Finding the biaxial strain in the (001) plane that gives Si (diamond) its target volume per atom

We want the biaxial strain in the (001) plane at which the volume per atom of Si (diamond) comes to 20.483 Å³, give or take 0.040 Å³. Calculations with RPBE in VASP 6.6.1 should tell us. Keep in mind that the calculations can only be done at -1, 0, +1 and +2 %.

Starting point: 0 %, which gives 20.767 Å³. So far the result is too high. We know that stretching a crystal usually gives it more volume, so that points to -1 % as the next setting. It gives 20.497 Å³. Close enough to the target of 20.483 Å³, so we are done after two runs.